# Worked example: choosing from films with (010) faces by density of states near the Fermi level

The task is to find, among 12 films with (010) faces, a crystal whose density of states near the Fermi level is 0.42 states/eV per atom within 0.02 states/eV per atom. Each candidate is calculated in turn with PBE, using VASP. The table below gives the mean nearest-neighbour distance of each candidate, taken from earlier calculations.

| candidate | crystal structure | film | mean nearest-neighbour distance (Å) |
|---|---|---|---|
| NbMoAs2(010) | P2_1/m | 5.2 Å | 2.49 |
| Fe3Pd(010) | Cmmm | 8.4 Å | 2.50 |
| TiSi(010) | Cmmm | 12.5 Å | 2.63 |
| TaNbSe3(010) | P2_1/m | 6.9 Å | 2.50 |
| W2Mo(010) | Fmmm | 6.8 Å | 2.69 |
| WSiGe(010) | Cmcm | 12.1 Å | 2.61 |
| HfTiSi2(010) | P2_1/m | 7.4 Å | 2.50 |
| Fe2Sb3P(010) | – | 13 Å, P at the surface | 2.41 |
| NbVP2(010) | Imm2 | 6.6 Å | 2.43 |
| PdPtSi2(010) | P2_1/m | 5.4 Å | 2.40 |
| VMo4(010) | Fmmm | 6.7 Å | 2.64 |
| AlNiCu(010) | Imm2 | 5.0 Å | 2.48 |

For films with (010) faces, earlier results indicate that the density of states near the Fermi level is mostly higher where the mean nearest-neighbour distance is larger. We let this steer the search.

1. Starting with WSiGe(010), the calculation gives 0.53 states/eV per atom.
2. That is too high, so we turn to a crystal with a smaller mean nearest-neighbour distance: Fe3Pd(010), whose mean nearest-neighbour distance is 2.50 Å. It gives 0.82 states/eV per atom.
3. The value for Fe3Pd(010) lies further from the target than before. The mean nearest-neighbour distance is evidently not all that counts, and we proceed. Since the value is too high, we choose PdPtSi2(010), with a smaller mean nearest-neighbour distance of 2.40 Å, and obtain 0.41 states/eV per atom.

This is the crystal that meets the target of 0.42 states/eV per atom, and we stop after three runs.